Of 11 point defects in crystals that contain gallium, which reaches a maximum gap near the Fermi level of 3.3 eV (tolerance 0.1 eV)? Each candidate is calculated in turn with PBEsol in VASP.

Distance to the site's neighbours of each candidate, from earlier calculations:

| candidate | crystal structure | defect | mean distance to neighbours (Å) |
|---|---|---|---|
| AlGaIn2N4 | P3m1 | Cd-doped, cell of 32 atoms | 2.220 |
| MgAlGaO4 | Imma | Zn-doped, cell of 28 atoms | 1.962 |
| ZnGa2S4 | I-4 | Cd-doped, cell of 35 atoms | 2.504 |
| AlGa4As5 | I-4 | S-doped, cell of 30 atoms | 2.466 |
| GaAlP2 | R3m | C-doped, cell of 28 atoms | 2.009 |
| Al2Ga3As4P | R3m | 6.25% S | 2.461 |
| Al6GaN7 | R3m | 5.56% Hg | 2.212 |
| Al3GaO6 | R3 | N-doped, cell of 40 atoms | 1.979 |
| Ga2O3 | R-3c | Y-doped, cell of 40 atoms | 2.208 |
| Al2Ga3N5 | Cm | 6.67% O | 2.004 |
| MgGa2O4 | Imma | Zn-doped, cell of 28 atoms | 2.056 |

The choice of candidate relies on earlier results for point defects in crystals that contain gallium, in which a larger distance to the site's neighbours mostly came with a smaller maximum gap near the Fermi level.

1. Starting with Y-doped Ga2O3, the maximum gap near the Fermi level comes out as 2.6 eV.
2. Since the value is below the target, Zn-doped MgGa2O4 follows, with its smaller distance to the site's neighbours of 2.056 Å. It gives 2.3 eV.
3. Against the rule of thumb, Zn-doped MgGa2O4 lands further from the target. The distance to the site's neighbours alone does not decide the result. A smaller distance to the site's neighbours should raise the result. Candidate N-doped Al3GaO6 (1.979 Å) gives 3.3 eV.

This crystal meets the target within tolerance, found after three runs. End of search.